This section describes a search among 10 crystals that contain indium for a band gap of 0.58 eV, with a tolerance of 0.04 eV. Calculations are performed with PBE+D3(BJ) in GPAW with local orbitals, one candidate at a time.

For all candidates, the mean atomic mass is available in advance, as listed below.

```
candidate      structure  mean atomic mass (u)
InBi2SbTe4Se2         Cm                132.29
In3Sb3Te5Se4          Cm                110.91
AlInO3               R3m                 37.96
AlGaIn2Se6            Cm                 80.02
GaInS2              P3m1                 62.17
In2Se3             P-3m1                 93.31
AlInS3                Cm                 47.60
InSe                 R3m                 96.90
In2SeS              P3m1                 85.17
Ga3InSe4              P1                 79.98
```

For crystals that contain indium, it is known from earlier results that a higher mean atomic mass is mostly accompanied by a smaller band gap. This trend is used to select the next candidate. A first calculation is made for InBi2SbTe4Se2, yielding 0.00 eV. This result is below the target, so a crystal with a lower mean atomic mass is taken next: In3Sb3Te5Se4, whose mean atomic mass is 110.91 u. It gives 0.00 eV. The last result falls short of the target. A candidate with a lower mean atomic mass is therefore calculated: In2SeS (85.17 u), which yields 0.50 eV. Drawing a straight line through the last two points, the target should sit near a mean atomic mass of 81.05 u. AlGaIn2Se6 is nearest among those left, with 80.02 u, and comes out at 0.94 eV. The search was concluded without a match after four runs. Based on the results obtained and the rule used to guide the search, the sought crystal is expected to have a mean atomic mass between 80.02 u and 85.17 u, but none of the untried candidates falls within this range. The closest result was obtained for In2SeS, with 0.50 eV.